Searching crystals with the rock-salt structure for a target minimum direct gap

The target is a minimum direct gap of 5.10 eV, with a tolerance of 0.30 eV, among 16 crystals with the rock-salt structure. Each candidate is calculated in turn with G0W0@PBE in VASP. The geometries come from an earlier relaxation with PBEsol. Known values of mean atomic mass for all candidates are listed here.

```
candidate,mean atomic mass (u)
CsH,67
TlBr,142
KH,20
NaH,12
BaS,85
LiBr,43
AgI,117
SrSe,83
LiF,13
CsI,130
BeO,13
CuCl,49
MgTe,76
KCl,37
MgO,20
SrO,52
```

For crystals with the rock-salt structure, earlier results suggest that the minimum direct gap is mostly smaller where the mean atomic mass is higher. Candidates are chosen with this in mind. For AgI, the first candidate, the result is 3.59 eV. With the result too low, BaS follows, having a lower mean atomic mass of 85 u. It gives 3.53 eV. This does not fit the rule of thumb: the result for BaS is further from the target, showing that mean atomic mass alone does not settle it. The search continues. With the result too low, CsH follows, having a lower mean atomic mass of 67 u. It gives 4.22 eV. The last two results, joined by a straight line, point to a mean atomic mass near 44 u. Next is LiBr, whose mean atomic mass of 43 u is the closest remaining. The result is 7.37 eV. A straight line through the last two results puts the target at a mean atomic mass of about 60 u. Of the remaining candidates, SrO comes nearest (52 u), and it gives 5.05 eV. The search ends here, since this crystal meets the target of 5.10 eV.